## A search among crystals that contain niobium for a given phonon-limited resistivity at 300 K

This page tracks a search through 16 crystals that contain niobium for a phonon-limited resistivity at 300 K of 35.2 μΩ cm within 2.0 μΩ cm, with each candidate calculated separately in the unnamed code at the r2SCAN level.

The table below collects the Drude plasma energy for every candidate, taken from earlier calculations.

```
candidate,Drude plasma energy (eV)
ZrNbN2 (P-6m2),4.16
NbMoSi (Fmmm),4.13
Nb3Cu (Cmmm),5.85
TaNbMo2 (Heusler),8.09
NbW2CN2 (P3m1),4.30
TiNbB (P3m1),3.42
NbMo (Cmmm),8.18
TiTaNbC3 (Imm2),6.42
NbB2 (P6/mmm),8.64
Nb2Pd (P4/nmm),4.93
TaNbMo4 (Cmmm),6.98
NbVN2 (P3m1),3.20
TiNbSi4 (Amm2),3.96
Ta3Nb2 (I4/mmm),8.51
TaNbW2 (F-43m),7.91
TiNbMo2 (F-43m),7.55
```

To pick candidates, we rely on what earlier results for crystals that contain niobium show: those with a higher Drude plasma energy mostly have a lower phonon-limited resistivity at 300 K. A first calculation for TiNbMo2 gives a phonon-limited resistivity at 300 K of 13.4 μΩ cm. Below target. The next choice is Nb3Cu, with a lower Drude plasma energy of 5.85 eV. Its result is 21.0 μΩ cm. Because the result is too low, we choose NbW2CN2 next, whose Drude plasma energy of 4.30 eV is lower. Its value is 33.0 μΩ cm. Drawing a straight line through the two latest results suggests a Drude plasma energy of roughly 4.02 eV. The closest remaining crystal is TiNbSi4, at 3.96 eV, which yields 31.0 μΩ cm. With TiNbSi4 the value moved the wrong way, so factors other than the Drude plasma energy must play a part. The search goes on. Because the result is too low, we choose TiNbB next, whose Drude plasma energy of 3.42 eV is lower. Its value is 36.8 μΩ cm. This is the crystal we were looking for, so the search ends here, after five runs.